Searching crystals with the rock-salt structure for a chosen Young's modulus

Among 8 crystals with the rock-salt structure, we look for one with a Young's modulus of 66.55 GPa, within 10.00 GPa. We calculate candidates one by one with GFN1-xTB in tblite.

We already know the volume per atom of each candidate from previous calculations. The values are as follows.

<table>
<tr><th>candidate</th><th>volume per atom (Å³)</th></tr>
<tr><td>VC</td><td>8.760</td></tr>
<tr><td>AgCl</td><td>21.717</td></tr>
<tr><td>BN</td><td>5.463</td></tr>
<tr><td>TiC</td><td>9.798</td></tr>
<tr><td>BAs</td><td>11.494</td></tr>
<tr><td>SiGe</td><td>18.373</td></tr>
<tr><td>BeSe</td><td>15.002</td></tr>
<tr><td>AgBr</td><td>25.133</td></tr>
</table>

Among crystals with the rock-salt structure, a larger volume per atom mostly goes with a lower Young's modulus, according to earlier results. This guides our next pick.

1. We begin the search with BAs and obtain 210.79 GPa.
2. Too high. A larger volume per atom should help, so we try BeSe (15.002 Å³) and get 201.41 GPa.
3. That is too high, so we turn to a crystal with a larger volume per atom: AgCl, with 21.717 Å³. It gives 25.58 GPa.
4. A linear estimate from the last two results points to a volume per atom of about 20.152 Å³. We take SiGe, at 18.373 Å³ the closest remaining candidate, and obtain 112.40 GPa.

With a target of 66.55 GPa, the results and the search rule bound the volume per atom below by 18.373 Å³ and above by 21.717 Å³. No untried candidate lies within these bounds, so the search stops after four runs without a result. The closest result is that of AgCl, 25.58 GPa.